The target for SrLa2Cu2O6 (I4/mmm) is a volume per atom of 13.455 Å³, within 0.009 Å³. The setting to find is the strain along [100] under uniaxial stress, and SevenNet-l3i5 calculations in SevenNet 0.13.0 are used for it. Keep in mind that runs are restricted to -3, -2, -1 and 0 %.

A first run at 0 % comes out at 13.636 Å³. The value so far is too high. Since stretching a crystal usually gives it more volume, the next setting to try is -2 %. It gives 13.514 Å³. A straight line through the last two runs reaches the target at about -3.0 %. The nearest available setting is -3 %, which gives 13.455 Å³. Good enough. The search is finished.